The aim is the pressure that brings the volume per atom of NiAs (NiAs type) to 13.13 Å³, within 0.05 Å³. Calculations with PBEsol in GPAW 26.7.0 answer this. Runs exist for 0, 5, 10 and 15 GPa and for no other setting.

Starting at 0 GPa, the result is 13.91 Å³. The current value is too high, and pressure lowers the volume per atom. Accordingly, 10 GPa is tried next and yields 13.14 Å³. The result matches the target of 13.13 Å³ within tolerance, and no further runs are needed.